Finding a target formation energy among crystals of space group Pm-3n that contain molybdenum

We search 9 crystals of space group Pm-3n that contain molybdenum for a formation energy of -0.10 eV/atom, within 0.02 eV/atom. Each candidate is calculated in turn with PBE in GPAW 26.7.0. The volume per atom of each candidate is known from earlier calculations. The values are listed below.

| candidate | volume per atom (Å³) |
|---|---|
| GaMo3 | 15.28 |
| TiMo3 | 16.00 |
| Mo3Ge | 15.22 |
| PtMo3 | 15.68 |
| AgMo3 | 15.98 |
| IrMo3 | 15.49 |
| AlMo3 | 15.31 |
| MoGe3 | 16.27 |
| Mo3Si | 14.74 |

In earlier results for crystals of space group Pm-3n that contain molybdenum, the volume per atom and the formation energy mostly rise together. A larger volume per atom thus points to a higher formation energy. This guides the choice.

The first candidate is AlMo3. Its formation energy comes out at -0.24 eV/atom. This is too low. So a crystal with a larger volume per atom is next: PtMo3, with a volume per atom of 15.68 Å³. It gives -0.10 eV/atom. With -0.10 eV/atom, PtMo3 meets the target. The search ends after two runs.